Question: which of 14 crystals of two elements reaches a band gap of 2.47 eV, within 0.20 eV? I compute candidates one by one using HSE06 in the unnamed plane-wave code. I used structures that had already been relaxed with PBE.

For guidance, here is the mean atomic mass of each candidate, known beforehand.

| candidate | mean atomic mass (u) |
|---|---|
| PbI2 (rutile) | 153.67 |
| SnO2 (Pbcn) | 50.24 |
| In2S3 (Imm2) | 65.16 |
| NdTe (rock salt) | 135.92 |
| MnF2 (rutile) | 30.98 |
| SnO2 (P3_121) | 50.24 |
| GaN (P6_3/mmc) | 41.87 |
| RuGe (P2_13) | 86.85 |
| IrSi (P2_13) | 110.15 |
| AgO (P4_2/mmc) | 61.93 |
| TaN (wurtzite) | 97.48 |
| InN (WC type) | 64.41 |
| Li2O (Pn-3m) | 9.96 |
| TaN (rock salt) | 97.48 |

For crystals of two elements, earlier results show mean atomic mass and band gap mostly moving in opposite directions: a higher mean atomic mass usually means a smaller band gap. I pick candidates accordingly. The search begins with In2S3, with a band gap of 1.75 eV. The result is below the target. Next is SnO2 (Pbcn), whose mean atomic mass is lower at 50.24 u. It gives 2.66 eV. This is the crystal I was looking for, so the search ends here.